The task is to find which of 13 crystals that contain aluminium has a band gap of 0.73 eV, within 0.07 eV. The band gap is calculated for one candidate at a time with PBEsol in GPAW 26.7.0. From previous calculations, the following values of the mean nearest-neighbour distance are known for the candidates.

```
candidate           mean nearest-neighbour distance (Å)
Li2AlGaTe2Se2 (P1)                               2.5034
TiAlMo2 (Heusler)                                2.6981
AlAu (Fd-3m)                                     2.8049
Al8SbAs6P (Pmm2)                                 2.4500
Al4CoOs3 (Im-3m)                                 2.5684
Y2Al3As2 (C2/m)                                  2.7311
Al5InAs6 (P3m1)                                  2.4758
AlPd6Bi (P4/mmm)                                 2.7342
Al3As2P (I-4m2)                                  2.4217
AlGa3As2P2 (Fmm2)                                2.4014
Al2Te3 (R3)                                      2.5823
AlAg2Pd (F-43m)                                  2.7206
BaZrAl2O6 (P4/mmm)                               2.0007
```

Among crystals that contain aluminium, a larger mean nearest-neighbour distance has in earlier results mostly gone with a smaller band gap, and the selection is made accordingly. First, AlAu was calculated, giving 0.00 eV. The result falls short of the target. The next candidate is therefore Al2Te3, whose mean nearest-neighbour distance is smaller at 2.5823 Å. Its result was 0.68 eV. This identifies the crystal in question, and no further candidates were examined.